Choosing the pressure that gives CaO (rock salt) its target Grüneisen parameter

We seek the pressure at which CaO (rock salt) has a Grüneisen parameter of 1.41 (tolerance 0.02). The Grüneisen parameter is calculated with PBEsol, using Quantum ESPRESSO. The runs are restricted to 0, 4, 8, 12 and 16 GPa, and no other settings are available.

The first run, at 0 GPa, gives 1.60.

The first run, at the outermost setting, gave a value that is too high. With that, the search can only move in one direction. Next comes 8 GPa, with a result of 1.42. This falls within the tolerance, which ends the search.